## Pressure and the change in volume per atom of Au (fcc)

For Au (fcc), which pressure gives a change in volume per atom of -2.58 %, within 0.10 %? Each run is a PET-OMAD-S calculation in UPET. Only the following settings are available: 1.5, 3, 4.5 and 6 GPa.

A first calculation at 6 GPa yields -3.38 %. The first run used a setting at one end of the range. Its result was too low. Only settings on one side remain. The next run uses 4.5 GPa and gives -2.64 %. The tolerance is met. The search stops here.